The aim here is to find the pressure at which Al2NiCuRu2 (P4mm) has a density of 8.75 g/cm³, within 0.03 g/cm³. The calculations use PBEsol in VASP 6.6.1. We only have calculations at 0, 5, 10 and 20 GPa, so those are the settings to choose from.

The first run, at 0 GPa, gives 8.39 g/cm³. So far the result is too low. We know that pressure raises the density, so the search moves to 5 GPa. That run gives 8.58 g/cm³. A straight line through the last two runs reaches the target at about 9.5 GPa. The nearest available setting is 10 GPa, which gives 8.76 g/cm³. That is within the tolerance, so the search stops here.